# On the biaxial strain in the (0001) plane required for a given in-plane stress of C (P6_3/mmc)

To find the biaxial strain in the (0001) plane at which C (P6_3/mmc) has an in-plane stress of 9.28 GPa (within 1.00 GPa), I ran a series of LDA calculations in GPAW 26.7.0. It should be said that the calculations are restricted to -1, -0.5, +0.5 and +1 %.

At +1 %, the calculation gives 12.54 GPa. At this point the result is too high. It is known that more stretching needs more tensile stress, so the search moves to -0.5 %. This gives -6.75 GPa. The next setting, +0.5 %, lies between -0.5 % and +1 %, whose results bracket the target. It gave 6.43 GPa. The target of 9.28 GPa falls between the results obtained at the neighbouring settings +0.5 % and +1 %. Neither is within the tolerance, so no setting is found. The closest result is the one for +0.5 %, namely 6.43 GPa. A linear estimate between the two points gives about +0.73 %.